This entry searches 10 crystals of space group P4_2/mnm for one with a Young's modulus of 295.3 GPa, within 10.0 GPa. Each candidate is calculated in turn with PET-MAD-S 1.6 in UPET.

Here are the candidates together with their volume per atom, as found in earlier calculations.

| candidate | volume per atom (Å³) |
|---|---|
| CdO | 16.93 |
| ZnO | 12.31 |
| GeO2 | 9.32 |
| SiO2 | 7.79 |
| Zn2C | 12.36 |
| MgO | 12.36 |
| ZrO2 | 12.86 |
| HfO2 | 12.53 |
| TiO2 | 10.40 |
| SnO2 | 12.08 |

Among crystals of space group P4_2/mnm, a larger volume per atom has mostly gone with a lower Young's modulus in earlier results. That is a useful guide for picking the next candidate. The first candidate is Zn2C, and its Young's modulus comes out as 176.8 GPa. Too low. Moving to a smaller volume per atom, the next choice is TiO2 (10.40 Å³), which yields 298.2 GPa. This is the crystal that was being looked for, so the search ends here.